## Finding the strain along [11-20] under uniaxial stress that gives WO3 (P6/mmm) the wanted uniaxial stress

Our goal here: a uniaxial stress of 8.7 GPa for WO3 (P6/mmm), within 0.9 GPa, by choosing the right strain along [11-20] under uniaxial stress. All runs are done with WC in SIESTA. You can pick from -2.4, -1.2, +1.2 and +2.4 %, and no other settings are possible for the runs.

At +1.2 %, our first calculation gives 4.3 GPa. A value that is too low has to be corrected, and because more stretching needs more tensile stress, the correction means going to +2.4 %. That run gives 8.3 GPa. This value is close enough to the target, and we stop after two runs.